For Sb2Te2S (R3m), we search for the pressure at which the mean nearest-neighbour distance equals 2.884 Å within 0.003 Å. All runs use PBE+D3(BJ) in the unnamed plane-wave code. Only 0, 1.5, 3 and 6 GPa are available as settings for the runs.

We begin with 0 GPa. The result is 2.899 Å. We know that pressure usually brings the atoms closer together. With the current value too high, this points to 3 GPa, which yields 2.868 Å. A straight line through the last two runs reaches the target at about 1.5 GPa. The nearest available setting, 1.5 GPa, gives 2.883 Å. We accept this result, since it falls within the tolerance around the target 2.884 Å. The search ends after three runs.